The aim is to find, among 11 films that contain bromine, one with an electron affinity of 4.10 eV, within 0.10 eV. Candidates are calculated one after the other with PBEsol in VASP.

Known values of the band gap, from previous calculations, for all candidates:

\begin{tabular}{lrrr}
\hline
candidate & crystal structure & film & band gap (eV) \\
\hline
Cs2MgCdBr6(10-10) & P-3m1 & 13.1 Å & 3.4 \\
Cs5Br4Cl(100) & I4/m & 11.3 Å & 4.1 \\
MgInBr3(001) & Pnma & 7.6 Å & 3.1 \\
CsK3Tl2Br6(11-20) & – & 7 Å, Tl at the surface & 3.4 \\
Hg2PBr(11-20) & R3m & 8.6 Å & 1.2 \\
Zr3Si3Br2N6F4(010) & – & 7 Å, Br at the surface & 2.8 \\
Na4TlBrCl4(11-20) & R-3m & 8.1 Å & 3.5 \\
K2BrCl(11-20) & R-3m & 4.5 Å & 4.3 \\
CuBr(110) & zinc blende & 11.9 Å & 1.2 \\
SrCaPBr(110) & – & 9 Å, Ca at the surface & 0.5 \\
Si3Br(111) & – & 9 Å, H-capped, Br at the surface & 0.8 \\
\hline
\end{tabular}

The search is guided by earlier results for films that contain bromine, in which a larger band gap mostly came with a smaller electron affinity.

The search starts with MgInBr3(001), which gives 2.96 eV. The result falls short of the target. Next comes CuBr(110), whose band gap is smaller at 1.2 eV. Result: 4.05 eV. This matches 4.10 eV within the tolerance. The search ends here.